For Al2O3 (R-3), the strain along [0001] under uniaxial stress is sought that gives a volume per atom of 9.082 Å³ to within 0.010 Å³. Each setting is evaluated with PBE+D3(BJ) in CP2K 2026.2. Calculations are available only at -1, 0, +1 and +2 %, so the question can be answered only for these settings.

The search begins at 0 %, where the result is 9.009 Å³.

As the result is too low and stretching a crystal usually gives it more volume, the search moves to +1 %. That run gives 9.078 Å³.

In total two runs were needed, as this result falls within the tolerance.